Which biaxial strain in the (110) plane yields an isotopically pure lattice thermal conductivity at 300 K of 85.28 W/(m K) (within 5.00 W/(m K)) for BeTe (zinc blende)? We answer with PBEsol calculations in VASP. Runs are possible at 0, +1.2, +2.4 and +3.6 %, and at no other setting.

We start at 0 % and obtain 176.44 W/(m K). The run at the extreme setting returns a value above the target. This leaves settings on one side only, and the next candidate there is +1.2 %. It yields 155.43 W/(m K). Still short of the target, we step further to +2.4 %, which returns 120.51 W/(m K). The linear estimate from the last two runs points to about +3.6 %. We run at +3.6 %, the closest available setting, and obtain 83.28 W/(m K). We accept this result, since it falls within the tolerance around the target 85.28 W/(m K). The search ends after four runs.